Volume per atom of Sb4Te3S3 (Immm) as a function of pressure

Problem: find the pressure for which the volume per atom of Sb4Te3S3 (Immm) equals 24.76 Å³ within a tolerance of 0.10 Å³. Calculations use LDA in VASP. Consider only 0, 2, 4 and 8 GPa, since runs at any other setting are not possible here.

We begin at 8 GPa and obtain 22.88 Å³.
With the value too low, the next setting is chosen on the side indicated by the fact that pressure lowers the volume per atom. This is 4 GPa, and the result is 24.02 Å³.
The line through the two most recent results meets the target at roughly 1.4 GPa. Rounded to an available setting, this is 2 GPa, giving 24.74 Å³.
Since this agrees with the target 24.76 Å³ within the tolerance, the search stops here.